# A search through crystals of space group Cm that contain oxygen for a given band gap

The task is to find a crystal among 9 crystals of space group Cm that contain oxygen whose band gap is 0.275 eV. A deviation of 0.050 eV is allowed. We calculate one candidate after another with PBEsol+D3(BJ) in GPAW 26.7.0. These calculations start from structures relaxed with PBE. We already have the mean atomic mass of each candidate. The table shows these values.

```
candidate     mean atomic mass (u)
AlGa3O6                      33.21
Mg2SiGeO6                    24.53
Zn2AlGa2InO8                 38.57
Zn2Ga3InO8                   41.62
Zn3CdO4                      46.57
Zn2Al3InO8                   32.47
Mg3Zn2CdO6                   34.34
Mg2SiSnO6                    29.14
Zn2Al2GaInO8                 35.52
```

For crystals of space group Cm that contain oxygen, earlier results link two properties. A higher mean atomic mass mostly comes with a smaller band gap. We pick candidates with this in mind.

1. The first calculation is for Zn2Al3InO8. It gives 2.027 eV.
2. The last result is too high. We therefore try Zn3CdO4, whose mean atomic mass of 46.57 u is higher. This gives 0.263 eV.

The value agrees with 0.275 eV within the tolerance. So this crystal is the one we wanted.